Let's find the shear strain between [0001] and [11-20] at which the mean nearest-neighbour distance of Zr2Al3C4 (P6_3/mmc) hits 2.094 Å, within 0.001 Å. We use VASP 6.6.1 with r2SCAN for each run. Keep in mind that runs are possible only at 0, +1.5, +3 and +4.5 %, and at no other setting.

A first run at +1.5 % gives 2.103 Å. The result is too high, and we need a second point to know which way to move. At +4.5 % we get 2.094 Å. This result is close enough to the target of 2.094 Å, which ends the search.